Our target is an effective electron mass of 0.719 mₑ for AlB3N4 (P3m1), with a tolerance of 0.006 mₑ. The quantity to vary is the biaxial strain in the (11-20) plane. Calculations are done with PBE in VASP 6.6.1. Runs are possible only at the settings -2, -1, 0, +1 and +2 %.

We begin at -1 %. The result is 0.696 mₑ. The value falls short of the target. We do not yet know the direction of change, so a second run is made at 0 %. The result is 0.723 mₑ. The result agrees with the target 0.719 mₑ within the tolerance. We stop after two runs. For exactly 0.719 mₑ, interpolation between the runs suggests about -0.15 %.